**Which biaxial strain in the (111) plane brings Cr4InAgSe8 (F-43m) to the wanted volume per atom?**

We look for the biaxial strain in the (111) plane at which the volume per atom of Cr4InAgSe8 (F-43m) reaches 22.741 Å³, within 0.030 Å³, and answer this with MACE-MPA-0 calculations in MACE 0.3.16. We restrict the search to -2.25, -1.5, -0.75 and 0 %, since the setup allows runs at these settings only.

At -1.5 %, the first calculation yields 22.382 Å³.

The current value is too low, and stretching a crystal usually gives it more volume. The next run therefore uses 0 % and returns 22.744 Å³.

The result matches 22.741 Å³ within the tolerance, and the search stops after two runs.